Worked exercise: from a list of 12 crystals that contain titanium, identify one with an effective electron mass of 2.4 mₑ, give or take 0.1 mₑ. The calculations use r2SCAN in VASP and are done one by one. All geometries were taken from earlier relaxations with PBEsol. From earlier calculations, the band gap of each candidate is already known, as listed below.

| candidate | structure | band gap (eV) |
|---|---|---|
| TiSn3Se4S4 | R3m | 0.3 |
| Li4Ti2SiPbO10 | P-4m2 | 2.3 |
| MgTiO3 | cubic perovskite | 2.5 |
| SrLa2TiO6 | R32 | 2.5 |
| TiSnPb2O6 | I4/m | 2.7 |
| BaTiAl2O6 | P4/mmm | 0.6 |
| Sr2HfTiO6 | Amm2 | 3.1 |
| HfTiPb2O6 | R3m | 3.0 |
| Ti3Si3N8 | P-6 | 2.3 |
| Sr3HfTi2O9 | P4/mmm | 2.2 |
| Rb2NaTi2AgO6 | C2 | 2.8 |
| KTi2BiO6 | Pmm2 | 3.0 |

For crystals that contain titanium, earlier results indicate that the effective electron mass is mostly larger where the band gap is larger. We let this steer the search.

For the first candidate, Ti3Si3N8, we obtain an effective electron mass of 1.2 mₑ.

That is too low, so we turn to a crystal with a larger band gap: Sr2HfTiO6, whose band gap is 3.1 eV. It gives 2.4 mₑ.

That matches the target of 2.4 mₑ, so this crystal is the one sought.